The question for KCl (rock salt) is at which biaxial strain in the (110) plane its band gap reaches 5.03 eV, within 0.01 eV. We answer it with AM05 calculations in VASP 6.6.1. The available settings are -2, -1, 0, +1 and +2 %, and any answer must come from this list.

Our first calculation was done at −2 %. It gives 5.20 eV. The first run already used the setting at the end of the range, and its value came out too high. Only settings on one side remain, so the next run used 0 %, which gave 5.15 eV. The direction was right, but the step was too short. At +1 %, further along, the result is 5.09 eV. From a linear estimate through the last two points, the target lies near +2.0 %. We ran the closest available setting, +2 %, and obtained 5.03 eV. The target is met at +2 % with 5.03 eV. In total the search needed four runs.